### NiF2 (rutile): finding the biaxial strain in the (001) plane that gives a chosen band gap

Which biaxial strain in the (001) plane brings the band gap of NiF2 (rutile) to 1.384 eV, within 0.004 eV? Calculations with PBE, carried out in GPAW, settle this. The calculations start from structures relaxed with another method, PBEsol. Calculations can be run only at the settings -1.6, -0.8, 0, +0.8 and +1.6 %.

The search starts at 0 %, where the value is 1.342 eV. This is too low. One run does not show which way to go, so a second run follows at -1.6 %. It gives 1.385 eV. This meets the target of 1.384 eV. The setting is -1.6 %, with a value of 1.385 eV, found after two runs.